Here the aim is to adjust the biaxial strain in the (0001) plane until the strain normal to the plane of BeTe (wurtzite) comes within 0.05 % of -0.48 %. Each run is a calculation with PET-MAD-S 1.6 in UPET. In the present case, a calculation can be run at -1.5, -0.75, +0.75 and +1.5 % only.

Our starting point is -1.5 %, which gives 0.52 %. The value so far is too high. We know that a crystal that is stretched in a plane usually gets thinner across it, so the next setting to try is -0.75 %. It gives 0.26 %. If we draw a straight line through the last two runs, it meets the target at roughly +1.38 %. We therefore take the nearest available setting, +1.5 %, and obtain -0.50 %. The value agrees with the target of -0.48 % within the tolerance, which concludes the search after three runs.